We want to know at what biaxial strain in the (001) plane the density of HfTiPb2O6 (Pmm2) comes to 9.05 g/cm³, give or take 0.01 g/cm³. To find out, we run PBEsol in SIESTA. Runs can only be done at the following settings: 0, +0.8, +1.6 and +2.4 %.

We start at 0 % and get 9.20 g/cm³. The result so far is too high. Since stretching a crystal usually lowers its density, the next run uses +0.8 %, which gives 9.14 g/cm³. Still short of the target, though moving the right way. At +1.6 %, further along, the result is 9.05 g/cm³. That is close enough to 9.05 g/cm³, and the search ends after three runs.